### Crystals of space group Cmmm: screening by volume per atom

10 crystals of space group Cmmm. Looking for a volume per atom of 10.495 Å³ (within 0.300 Å³). One calculation per candidate, LDA in VASP.

Mean atomic mass for all candidates, known beforehand:

| candidate | mean atomic mass (u) |
|---|---|
| TaNbW2S8 | 75 |
| Hf2WMoO8 | 64 |
| Co3NiSi8 | 38 |
| Fe3Co | 57 |
| SiTeO4 | 37 |
| BaCu3O4 | 49 |
| Al4Ni3Cu | 43 |
| Sb4TeSO4 | 71 |
| Ag3Pd | 108 |
| Hf2W | 180 |

For crystals of space group Cmmm, a higher mean atomic mass mostly goes with a larger volume per atom. That is from earlier results. We use it to pick the next candidate.

TaNbW2S8 first. Result: 18.728 Å³. The value is too high. With a lower mean atomic mass of 37 u, SiTeO4 is next and gives 10.754 Å³. That matches the target of 10.495 Å³. This is the crystal we looked for.